Which of the crystals of space group C2 has the wanted volume per atom

The aim is to find, among 13 crystals of space group C2, one whose volume per atom comes to 13.1 Å³, within 0.6 Å³. I ran PBE in VASP 6.6.1 for one candidate at a time.

I already had the mean atomic mass of each candidate. The list follows.

| candidate | mean atomic mass (u) |
|---|---|
| Cu3Pd7 | 93.6 |
| In2B2SbAs2P | 69.2 |
| Hf2Nb4C5 | 71.7 |
| In6SbAsP4 | 84.1 |
| RbLiBi2O4 | 71.8 |
| Ta3NbAs3P | 111.4 |
| TiVSi3Ge | 42.6 |
| Sc3AlGa2B2N8 | 27.2 |
| TiSi2O6 | 22.2 |
| VGaCu4Se8 | 71.9 |
| CsVAs2Te7 | 111.5 |
| SiGeSn2S8 | 49.6 |
| V2FeAuO7 | 42.4 |

Among crystals of space group C2, the earlier calculations mostly pair a higher mean atomic mass with a larger volume per atom. I applied this rule only to crystals of space group C2 when choosing the next candidate. For the first candidate, Sc3AlGa2B2N8, I obtained 10.6 Å³. The result was below the target, so the next run was V2FeAuO7, with its higher mean atomic mass of 42.4 u. It gave 13.3 Å³. That matches the target of 13.1 Å³ within the tolerance, which makes this crystal the one sought. The search took two runs.